The goal is an ionisation energy of 4.421 eV for SnSe (single layer), with a tolerance of 0.010 eV. We vary the biaxial strain in its plane and calculate each case with PBE in VASP. The available settings are limited to -0.75, 0, +0.75 and +1.5 %. Other settings cannot be computed.

At 0 %, the starting point, the value comes out as 4.251 eV. We are below the target so far. To learn which way to go, we calculate at +0.75 % as well, which gives 4.337 eV. Drawing a straight line through the last two results, we expect the target near +1.48 %. We run at +1.5 %, the closest setting available, and obtain 4.421 eV. This is within the tolerance of the target, so the search ends after three runs.